# A search among crystals that contain aluminium for a prescribed band gap

Calculations with r2SCAN in GPAW are used to identify which of 13 crystals that contain aluminium has a band gap of 0.66 eV, within 0.10 eV. The candidates are treated one at a time. All values refer to crystal structures that had been relaxed with rev-vdW-DF2 in an earlier step. The following table gives the mean atomic mass of every candidate, which is known in advance.

```json
[
  {"candidate": "Al2Ge2S5", "structure": "P-3m1", "mean atomic mass (u)": 39.95},
  {"candidate": "Al2PN", "structure": "P-6m2", "mean atomic mass (u)": 24.74},
  {"candidate": "Al2Ge2Se5", "structure": "P-3m1", "mean atomic mass (u)": 66.01},
  {"candidate": "AlB3PN3", "structure": "Imm2", "mean atomic mass (u)": 16.55},
  {"candidate": "Al2Ge2Te5", "structure": "P-3m1", "mean atomic mass (u)": 93.02},
  {"candidate": "AlGe2SbS5", "structure": "P3m1", "mean atomic mass (u)": 50.48},
  {"candidate": "AlGa2BN4", "structure": "P-6m2", "mean atomic mass (u)": 29.16},
  {"candidate": "AlB2N3", "structure": "Fmm2", "mean atomic mass (u)": 15.10},
  {"candidate": "AlInTeSe", "structure": "P3m1", "mean atomic mass (u)": 87.09},
  {"candidate": "AlAuTeSe", "structure": "P4/nmm", "mean atomic mass (u)": 107.63},
  {"candidate": "Al2PI", "structure": "P-6m2", "mean atomic mass (u)": 52.96},
  {"candidate": "AlP", "structure": "P6_3/mmc", "mean atomic mass (u)": 28.98},
  {"candidate": "AlBN2", "structure": "P-3m1", "mean atomic mass (u)": 16.45}
]
```

Among crystals that contain aluminium, a higher mean atomic mass has mostly gone with a smaller band gap in earlier results, and the search makes use of this.

The first crystal calculated is AlBN2, with the result 2.49 eV. This is too high, so a crystal with a higher mean atomic mass is taken next: AlInTeSe, whose mean atomic mass is 87.09 u. It gives 0.80 eV. A straight line through the last two results puts the target at a mean atomic mass of about 92.94 u. Of those left, Al2Ge2Te5 comes nearest (93.02 u), and it gives 0.00 eV. The search ends here without a match. Taken together with the guiding rule, the results so far place the mean atomic mass of the wanted crystal between 87.09 u and 93.02 u, yet none of the untried candidates falls in this interval. The closest result, obtained after three runs, was that of AlInTeSe, at 0.80 eV.